The question is at which biaxial strain in the (0001) plane the volume per atom of TaWTe2Se2 (P-6m2) reaches 22.62 Å³, within 0.03 Å³. Calculations with PBE+D3(BJ) in VASP 6.6.1 answer it. Runs are available only at -0.75, 0, +0.75 and +1.5 %.

The search starts at 0 %. The result is 22.46 Å³. The last result was too low. The next setting was chosen on the side indicated by a known effect. That effect is that stretching a crystal usually gives it more volume. With +1.5 %, the value is 22.82 Å³. A straight line through the last two results meets the target near +0.67 %. The run at +0.75 % gives 22.63 Å³. The target of 22.62 Å³ is reached within the tolerance. The search ends here after three runs.